The question addressed here is which of 8 crystals of space group P4/nmm reaches an effective electron mass of 0.255 mₑ, allowing a deviation of 0.006 mₑ. Candidates were calculated singly with LDA in SIESTA 5.4.2. The table below gives, for each candidate, the band gap obtained in earlier calculations.

```
candidate,band gap (eV)
SrCdSbF,0.83
KMgSb,1.32
NaLiS,3.23
KLiS,3.29
SnPbO2,0.35
LiHO,4.18
LiInO2,1.23
RbLiS,2.97
```

Among crystals of space group P4/nmm, a larger band gap has in earlier results mostly gone together with a larger effective electron mass, and the search makes use of this.

For RbLiS, the first candidate, the calculated effective electron mass is 0.308 mₑ. The next candidate is KMgSb, selected for its smaller band gap of 1.32 eV, since the previous value was too high. Its result is 0.256 mₑ. Since the value is within the tolerance, this crystal is identified as the one sought, and no further candidates need to be examined.